This section describes a search among 14 crystals that contain nitrogen for an exciton binding energy of 2.020 eV, within a tolerance of 0.040 eV. Each candidate was calculated in turn with HSE06+BSE as implemented in VASP 6.6.1. The geometries entering these calculations come from a prior relaxation with HSE06. From earlier calculations, the refractive index at 589 nm with excitons of each candidate is known. We list these values here.

```
candidate   structure  refractive index at 589 nm, with excitons
PNO        I2_12_12_1                                      1.813
MgCN2           I-42d                                      1.776
Li6NCl3         P-3m1                                      2.043
AsNO       I2_12_12_1                                      2.029
CaNbNO2          P4mm                                      2.257
SiC3N4             Pm                                      2.363
SiC2N4          Pn-3m                                      1.736
Si5SnN8            Pm                                      2.096
BN           wurtzite                                      2.198
Li6I3N          P-3m1                                      2.414
Li6Br3N         P-3m1                                      2.186
Mg2PN3         Cmc2_1                                      2.115
ScB3N4          P-43m                                      2.493
SrNbNO2          P4mm                                      2.287
```

In earlier results for crystals that contain nitrogen, the refractive index at 589 nm with excitons and the exciton binding energy mostly move in opposite directions, so that a higher refractive index at 589 nm with excitons goes with a smaller exciton binding energy. We use this to pick candidates. For the first candidate, Mg2PN3, the calculation yields an exciton binding energy of 0.597 eV. This is too low, so the next candidate should have a lower refractive index at 589 nm with excitons. We chose SiC2N4, with a refractive index at 589 nm with excitons of 1.736, which gives 2.045 eV. That matches the target of 2.020 eV, so this is the crystal sought, found after two runs.